Among 11 crystals that contain tin, we look for one with a mean nearest-neighbour distance of 2.8314 Å, within 0.0500 Å. The mean nearest-neighbour distance is calculated with MACE-MPA-0 using MACE, for one candidate after another. The mean atomic mass is already known for every candidate and is listed in the table below.

| candidate | structure | mean atomic mass (u) |
|---|---|---|
| TiPd2Sn | Heusler | 94.85 |
| GeSn3O8 | P3m1 | 46.40 |
| BaCdSn2O6 | R3 | 58.32 |
| Ni3Ag3Sn2 | Amm2 | 92.14 |
| Ge4Sn | C2/m | 81.85 |
| CeSnO4 | P4/nmm | 53.80 |
| TiGeSn2O8 | R3m | 40.49 |
| Ge2SnTe3 | P4/mmm | 107.80 |
| NbSn3S8 | R-3m | 58.79 |
| LaGdRu6Sn4 | P6/mmm | 114.78 |
| Sr3Al2Sn2 | Immm | 79.18 |

Earlier results for crystals that contain tin show that those with a higher mean atomic mass mostly have a larger mean nearest-neighbour distance, and this guides the choice of candidates.

For the first candidate, CeSnO4, the mean nearest-neighbour distance is 2.2829 Å. As the value falls short of the target, a crystal with a higher mean atomic mass is chosen next. This is Ge4Sn, at 81.85 u, and the result is 2.5157 Å. That is too low, so the next candidate should have a higher mean atomic mass: TiPd2Sn, at 94.85 u. It gives 2.8022 Å. This matches the target within the tolerance, so this crystal is the one we were looking for.